**The formation energy of crystals of space group Imma and the selection of a candidate**

Among 12 crystals of space group Imma, the aim is to find one with a formation energy of -1.35 eV/atom, within 0.06 eV/atom, calculating one candidate at a time with PBE in the unnamed plane-wave code. Already known for all candidates, the mean atomic mass is collected in the table below.

| candidate | mean atomic mass (u) |
|---|---|
| Co2PtO4 | 54 |
| ReSnS4 | 72 |
| MnZnNiO4 | 35 |
| MgZnSnO4 | 39 |
| W2TeO9 | 53 |
| ScInN2 | 47 |
| ZnCdGeS4 | 54 |
| MoSnS4 | 57 |
| TiNbN2 | 42 |
| Co2RuO4 | 40 |
| VCrSe4 | 70 |
| TiZnNiO4 | 34 |

Among crystals of space group Imma, a higher mean atomic mass has mostly gone with a higher formation energy in earlier results, and the choice of candidates follows this. With MoSnS4 as the first candidate, the result is -0.43 eV/atom. With the value too high, MgZnSnO4 follows, having a lower mean atomic mass of 39 u. It gives -1.81 eV/atom. A straight line through the last two results puts the target at a mean atomic mass of about 45 u. Of the candidates left, ScInN2 comes nearest at 47 u, and it gives -0.73 eV/atom. From a straight line through the last two points, a mean atomic mass of about 42 u should meet the target. The nearest candidate left is TiNbN2, at 42 u, giving -1.34 eV/atom. With this result inside the tolerance, the search among crystals ends after four runs.